# Crystals of space group Imm2 that contain oxygen screened for a target formation energy

We look for a crystal with a formation energy of -1.728 eV/atom, within 0.040 eV/atom, among 9 crystals of space group Imm2 that contain oxygen. Candidates are calculated one at a time with PBE, using the unnamed plane-wave code.

The table below lists the volume per atom of every candidate, taken from earlier calculations.

| candidate | volume per atom (Å³) |
|---|---|
| HfSi2SnO8 | 10.418 |
| BaCaRu2O6 | 12.520 |
| HfNbGeO6 | 10.521 |
| YScAl2O6 | 10.085 |
| HfNbSiO6 | 9.931 |
| Hf2SiSnO8 | 11.565 |
| HfNbSnO6 | 11.041 |
| Li4Ag4S3O | 20.443 |
| GeSnO4 | 11.164 |

Since earlier results for crystals of space group Imm2 that contain oxygen mostly pair a larger volume per atom with a higher formation energy, the volume per atom of each candidate serves as a guide to its formation energy.

The search begins with Hf2SiSnO8. Its formation energy is -2.649 eV/atom. The result is below the target. We therefore move to a crystal with a larger volume per atom, namely BaCaRu2O6 (12.520 Å³), which gives -1.742 eV/atom. With this result, the search for a crystal near -1.728 eV/atom is complete.